Using UPET at the PET-MAD-S 1.6 level, we search for the strain along [001] under uniaxial stress at which the uniaxial stress of Pb5Te3SeS (I4mm) equals 1.0 GPa within 0.1 GPa. Calculations could be carried out only at -1.6, -0.8, +0.8 and +1.6 %.

A first calculation is made at +0.8 %, giving 0.6 GPa. The current value is too low. As more stretching needs more tensile stress, the appropriate next setting is +1.6 %, for which the calculation returned 1.0 GPa. The result agrees with the target of 1.0 GPa within the tolerance, which concludes the search.